Goal of this workflow: a volume per atom of 22.62 Å³ (within 0.02 Å³) for SrScSi2Sn2 (Amm2), reached by adjusting the biaxial strain in the (001) plane. Each run is a PBEsol calculation in GPAW. You can choose from -1.5, -1, -0.5 and 0 %. Other settings cannot be run.

To begin, we calculate at -0.5 %. The result is 22.67 Å³. The current result is too high. It is known that stretching a crystal usually gives it more volume, so the search continues with -1 %. This gives 22.55 Å³. No available setting meets the target. Neighbouring settings -1 % and -0.5 % bracket 22.62 Å³, yet both results fall outside the tolerance. Of the two, -0.5 % comes closest at 22.67 Å³, and linear interpolation puts the target near -0.71 %.